Finding the biaxial strain in the (0001) plane that gives HfCdB2O6 (R-3) a target volume per atom

This search asks at which biaxial strain in the (0001) plane the volume per atom of HfCdB2O6 (R-3) reaches 11.480 Å³, within 0.010 Å³. MACE-MPA-0 calculations in MACE answer it. The data set contains runs at 0, +0.8, +1.6 and +2.4 % only.

The first run, at +1.6 %, gives 11.391 Å³. So far the result is too low. Because stretching a crystal usually gives it more volume, the next run uses +2.4 % and obtains 11.482 Å³. With this result inside the tolerance, the search is complete. Interpolating the results, we estimate that exactly 11.480 Å³ occurs at about +2.382 %.